This entry determines, by r2SCAN calculations in the unnamed plane-wave code, the pressure at which ScAl2InN4 (P3m1) attains a maximum zone-centre phonon frequency without LO shift of 798 cm⁻¹ within 1 cm⁻¹. Only the settings 0, 1.5, 3 and 4.5 GPa are open to calculation.

The first run, at 1.5 GPa, gives 784 cm⁻¹. This lies too low, but from one point I cannot tell which way the setting should move. A second run at 0 GPa gives 777 cm⁻¹. A linear estimate from the last two runs puts the target near 4.5 GPa. I run at 4.5 GPa, the closest available setting, and get 798 cm⁻¹. This meets the target of 798 cm⁻¹ within the tolerance, so no further run is needed.